This section searches 11 crystals that contain arsenic for one with an effective electron mass of 0.245 mₑ, to within 0.020 mₑ. Candidates are calculated one at a time with PBE in GPAW. The following table collects the band gap of every candidate, taken from earlier calculations.

| candidate | structure | band gap (eV) |
|---|---|---|
| Al4As3P | P-43m | 1.388 |
| LiGaAsI | R3m | 0.708 |
| LiCrAsCl | P3m1 | 0.795 |
| LiGaAsCl | I2_12_12_1 | 1.212 |
| Ga3AsP2 | Cc | 1.004 |
| SnAs2S4 | Pnma | 0.696 |
| Al2GaAs3 | I-4m2 | 1.099 |
| Ca2Cd2SbAsI2 | Fmm2 | 1.129 |
| Al2GaSb2As | I-4m2 | 0.369 |
| AlIn2As2P | I-4m2 | 0.473 |
| Al5GaInAs7 | Cm | 1.061 |

Earlier results suggest a useful rule for crystals that contain arsenic: where the band gap is larger, the effective electron mass is mostly larger as well. The search followed this rule in choosing candidates.

As a starting point, Ga3AsP2 is calculated, giving an effective electron mass of 0.065 mₑ. This is too low, so a crystal with a larger band gap is tried next: LiGaAsCl, whose band gap is 1.212 eV. It gives 0.525 mₑ. By a linear estimate from the last two runs, the target lies at a band gap of about 1.085 eV. The calculation for the nearest remaining candidate, Al2GaAs3 with 1.099 eV, gives 0.077 mₑ. A straight line through the last two results puts the target at a band gap of about 1.141 eV. Of the remaining candidates, Ca2Cd2SbAsI2 comes nearest, with 1.129 eV, and it gives 0.233 mₑ. This crystal therefore meets the target of 0.245 mₑ, and no further candidates need to be examined.